The question was which of these 12 crystals that contain nitrogen has a Fermi velocity of 3.8 ×10⁵ m/s, give or take 0.2 ×10⁵ m/s. I ran the candidates one by one with optB86b-vdW in VASP. The structures were relaxed with r2SCAN before these calculations. The table lists the mean atomic mass of each candidate. These values were known beforehand.

```
candidate        mean atomic mass (u)
TaWN2 (P3m1)                    98.20
InN (WC type)                   64.41
HfMoCN (P3m1)                   75.11
Ta2CN (P3m1)                    96.98
ZrN (rock salt)                 52.62
ZrTiN2 (P4/mmm)                 41.78
NbN (wurtzite)                  53.46
WN (wurtzite)                   98.92
Ca2N (R-3m)                     31.39
TaN (wurtzite)                  97.48
AlWN2 (P3m1)                    59.71
TiN (P6_3/mmc)                  30.94
```

Earlier results help here. For crystals that contain nitrogen, those with a higher mean atomic mass mostly show a lower Fermi velocity. So the mean atomic mass guides the search.

I started with Ca2N, which gave 4.6 ×10⁵ m/s. Too high. Next was ZrTiN2, with a higher mean atomic mass of 41.78 u. The result was 7.2 ×10⁵ m/s. That didn't follow the rule. The result for ZrTiN2 moved away from the target, so more than mean atomic mass matters here. I kept going. Since the value is too high, we look for a higher mean atomic mass. HfMoCN has 75.11 u, and its result is 3.2 ×10⁵ m/s. A straight line through the last two results puts the target at a mean atomic mass of about 70.11 u. Of those left, InN comes nearest, at 64.41 u. It gave 3.8 ×10⁵ m/s. That matches 3.8 ×10⁵ m/s within the tolerance. This is the one. It took four runs.